We want to know at what biaxial strain in the (0001) plane the strain normal to the plane of MoTeSe (R3m) comes to -1.67 %, give or take 0.20 %. To find out, we run PBE+D3(BJ) in VASP 6.6.1. The settings we are able to run are -2.4, -1.2, +1.2 and +2.4 %, and no others.

Our starting point is -2.4 %, with a result of 1.57 %. A value that is too high has to be corrected, and because a crystal that is stretched in a plane usually gets thinner across it, the correction means going to +1.2 %. That run gives -0.78 %. Fitting a straight line to the last two points gives about +2.6 %. The closest setting we can use is +2.4 %, with a result of -1.56 %. This value is close enough to the target, and we stop after three runs.